## The shear modulus of crystals of space group Fd-3m: a screening for a specified value

Among 8 crystals of space group Fd-3m, a crystal with a shear modulus of 104.8 GPa, within 2.0 GPa, is sought. Candidates are calculated one after another with PBEsol, using VASP. For each candidate, the mean nearest-neighbour distance has already been calculated. The values are as follows.

| candidate | mean nearest-neighbour distance (Å) |
|---|---|
| CsAlO2 | 2.16 |
| Pt3S4 | 2.34 |
| Fe3N4 | 1.81 |
| Nb | 2.84 |
| ZrS2 | 2.55 |
| Zr3N4 | 2.12 |
| Ge3N4 | 1.92 |
| V2Cd2O7 | 1.94 |

Among crystals of space group Fd-3m, earlier results indicate that a larger mean nearest-neighbour distance mostly goes with a lower shear modulus. The search uses this as a guide. The first calculation concerns V2Cd2O7. Its shear modulus comes out at 90.3 GPa. This is below the target, so a crystal with a smaller mean nearest-neighbour distance is taken next. The choice is Fe3N4, whose mean nearest-neighbour distance is 1.81 Å, and it gives 103.9 GPa. With this result inside the tolerance, the search identifies this crystal as the one sought.